### Matching a required minimum direct gap within a set of crystals of space group C2/m

This search looked for a crystal among 12 crystals of space group C2/m whose minimum direct gap was 2.59 eV to within 0.08 eV. Each candidate was calculated separately with LDA in SIESTA. Values of volume per atom for each candidate, taken from earlier calculations, were as follows.

| candidate | volume per atom (Å³) |
|---|---|
| LiNbO3 | 11.4 |
| Hf2Zn2GeO8 | 11.4 |
| Li5TaO5 | 9.4 |
| LiZr2BiO6 | 13.4 |
| Mg2C3 | 10.7 |
| AgBiO2 | 17.5 |
| Li5SbO5 | 9.6 |
| YAl2GaN4 | 10.0 |
| AlCuBr4 | 23.2 |
| HfCdO3 | 13.4 |
| Mo2Se3S | 19.1 |
| YSc2GaN4 | 11.4 |

For crystals of space group C2/m, earlier results indicated that minimum direct gap mostly fell as volume per atom rose, with a larger volume per atom giving a smaller minimum direct gap. Candidates were chosen accordingly. Starting with Hf2Zn2GeO8, the result was 2.80 eV. The value was too high. The search moved to a larger volume per atom with LiZr2BiO6 (13.4 Å³), which gave 2.59 eV. Its result lay close enough to the target of 2.59 eV, so this was the crystal that was looked for.